So here's the problem: of 12 crystals that contain scandium, which one has a Debye temperature of 551 K, to within 10 K? We'll compute the Debye temperature one candidate at a time, with SevenNet-l3i5 in SevenNet.

Here's the mean atomic mass of each candidate, known before we start.

```
candidate	structure	mean atomic mass (u)
YSc2N3	P-3m1	36.8
LuScAl2O6	P2_1/c	37.0
Sc2ZrSiO7	Cm	29.2
ScTaO4	Pc	48.3
Sc2ZnO4	spinel	31.3
Sc2CoRuO6	C2/m	34.6
La3ScO	Pm-3m	95.5
La2ScO2	I4/mmm	71.0
YSc2In2N5	Cmmm	47.8
Sc3In2N5	C2/m	43.5
Sc5Al2As7	C2/m	57.4
Y2Sc2InN5	R3m	45.3
```

So for crystals that contain scandium, the earlier results suggest a rule: when the mean atomic mass is higher, the Debye temperature is mostly lower. We use that to pick candidates.

1. The first candidate is Y2Sc2InN5, which gives 583 K.
2. Since that's too high, we look for a higher mean atomic mass. For ScTaO4 the mean atomic mass is 48.3 u, and the result is 450 K.
3. Too low. We go to a lower mean atomic mass and take YSc2In2N5, whose mean atomic mass is 47.8 u. That gives 552 K.

This result falls within the tolerance, which makes this crystal the one being looked for.